### The biaxial strain in the (001) plane at which Si2GeN4 (P2_1/m) reaches a given density

The runs below search for the biaxial strain in the (001) plane that gives Si2GeN4 (P2_1/m) a density of 3.97 g/cm³, allowing 0.01 g/cm³ either way. They were done with PBEsol in GPAW 26.7.0. The settings covered by the runs are -3, -2, -1 and 0 %. No other settings can be checked with this data.

Starting at 0 %, the calculation gives 3.92 g/cm³. At this point the value is too low. The search continues on the side given by the fact that stretching a crystal usually lowers its density, which leads to -1 % and a result of 3.96 g/cm³. Since this falls within the tolerance, the search is complete.